I ask which of 11 crystals of space group P4/mmm has a shear modulus of 69.70 GPa, within 2.00 GPa, and calculate the shear modulus for one candidate at a time with SevenNet-0 in SevenNet.

I list the mean nearest-neighbour distance of each candidate as found in earlier calculations.

```
candidate,mean nearest-neighbour distance (Å)
ZnAlFe2Co4,2.48
TiNbCo6,2.55
Mn2FePt9,2.76
NiAg,2.72
Al2CoRh,2.52
Ba2TaAlO6,2.15
Sr2NbSnO6,2.22
AlCo2W,2.52
Ba3ZrHf2O9,2.28
Co6WMo,2.54
K2IBr,3.60
```

For crystals of space group P4/mmm, earlier results show that a lower shear modulus mostly comes with a larger mean nearest-neighbour distance. This guides my choice among the candidates.

For Ba3ZrHf2O9, the first candidate, the result is 94.39 GPa. The value exceeds the target. Next comes NiAg, with a larger mean nearest-neighbour distance of 2.72 Å, and it gives 45.26 GPa. The result stays under the target, so the next candidate should have a smaller mean nearest-neighbour distance. For ZnAlFe2Co4, with 2.48 Å, I get 68.60 GPa. With this result the crystal matches the target, and I stop.